We calculate the mean nearest-neighbour distance of PbTe (rock salt) with SevenNet-l3i5 in SevenNet 0.13.0 at several values of the pressure until it equals 3.211 Å within 0.006 Å. The search is restricted to the settings 0, 1.5, 3 and 6 GPa.

Start at 0 GPa, which gives 3.284 Å. Pressure usually brings the atoms closer together. With the value too high, the search moves to 1.5 GPa, which gives 3.246 Å.

A linear estimate puts the target at about 2.9 GPa, so 3 GPa is next and gives 3.213 Å. The target of 3.211 Å is met within the tolerance, and the search stops here.